Using Quantum ESPRESSO with rev-vdW-DF2, runs at several settings were made to find the biaxial strain in the (0001) plane at which the mean nearest-neighbour distance of BN (P-6m2) is 1.4955 Å, within 0.0040 Å. Only the settings -3, -1.5, 0, +1.5 and +3 % were available for the runs.

Starting at 0 %, the calculation returns 1.4502 Å. It is known that stretching a crystal usually moves its atoms apart. As the current value was too low, this pointed towards +3 %, and that run returned 1.4937 Å. This meets the target of 1.4955 Å within the tolerance, which brought the search to an end.